Calculations with PBEsol in the unnamed plane-wave code are used to find the biaxial strain in the (0001) plane at which Ti2CS (P6_3/mmc) has a c-axis phonon-limited resistivity at 300 K of 13.32 μΩ cm, within 0.40 μΩ cm. Only the settings -2, -1, 0, +1 and +2 % are available for runs.

The initial calculation is performed at +1 % and yields 18.75 μΩ cm. The value exceeds the target. Since the direction is not known from a single run, a second run is made at +2 %, giving 21.57 μΩ cm. The last two runs, joined by a straight line, point to about -0.9 %. The nearest setting that can be used is -1 %, where 15.13 μΩ cm is found. From a straight line through the two most recent results, the target is expected near -1.8 %. At -2 %, the closest available setting, 13.11 μΩ cm is obtained. This lies within the tolerance of the target, and the search is stopped here.

All runs are reported below in the sequence in which they were performed.

\begin{tabular}{lr}
\hline
strain (\%) & c-axis phonon-limited resistivity at 300 K (μΩ cm) \\
\hline
1 & 18.75 \\
2 & 21.57 \\
-1 & 15.13 \\
-2 & 13.11 \\
\hline
\end{tabular}